# A search of crystals of space group P4/mmm that contain oxygen by volume per atom

Among 12 crystals of space group P4/mmm that contain oxygen, one with a volume per atom of 12.72 Å³ is wanted. Results within 0.20 Å³ count as a match. The volume per atom comes from PET-OMat-S calculations in UPET 0.3.1, done for one candidate after another.

Each candidate has a known mean atomic mass. These values are given below.

| candidate | mean atomic mass (u) |
|---|---|
| YTaPb2O6 | 78.03 |
| Ca4Mn2Ga2O11 | 30.82 |
| Mo2GeSnO8 | 42.60 |
| BaCaZr2O6 | 45.59 |
| Cd2SO | 68.22 |
| Ca2ScTaO6 | 40.21 |
| CsYSn2O6 | 55.52 |
| Ba2VNiO6 | 48.03 |
| Sr2FePtO6 | 52.22 |
| NiCuO2 | 38.56 |
| LaYAl2O6 | 37.78 |
| Ca2TiSnO6 | 34.27 |

The choice of candidate follows earlier results. For crystals of space group P4/mmm that contain oxygen, the mean atomic mass and the volume per atom mostly rise together.

I started with CsYSn2O6. The calculation gives 14.05 Å³. This result is too high. So the next candidate should have a lower mean atomic mass. I chose Ba2VNiO6, with a mean atomic mass of 48.03 u. It gives 13.11 Å³. A linear estimate from the last two results gives a mean atomic mass of about 44.92 u. The closest remaining candidate is BaCaZr2O6, at 45.59 u. Its result is 14.66 Å³. For BaCaZr2O6, the value went further from the target. This does not fit the rule of thumb. The mean atomic mass alone does not decide the result. I continued the search. Since the value is too high, the search moves to a lower mean atomic mass. The next candidate is Ca4Mn2Ga2O11, with 30.82 u. It gives 11.73 Å³. A straight line through the last two results puts the target at a mean atomic mass of about 35.81 u. Of the remaining candidates, Ca2TiSnO6 comes nearest, with 34.27 u. It gives 12.63 Å³. The target of 12.72 Å³ is met within the tolerance. The search over crystals took five runs.